For CaMg2Sb2 (P-3m1) we set out to find the pressure at which its lattice parameter c reaches 7.20 Å, within 0.02 Å, by calculation with PET-OMAD-S in UPET. Only the settings 0, 2, 4, 6 and 8 GPa were available for runs, and no values between them have been computed.

A first run at 0 GPa yielded 7.46 Å. The value obtained so far was too high, and since pressure usually shortens the lattice parameters, the search moved to 2 GPa, which gave 7.32 Å. A straight line through the last two runs reaches the target at about 3.7 GPa. The nearest available setting is 4 GPa, and the run there gave 7.20 Å. The result matches the target of 7.20 Å within the tolerance, and with three runs made the search was finished.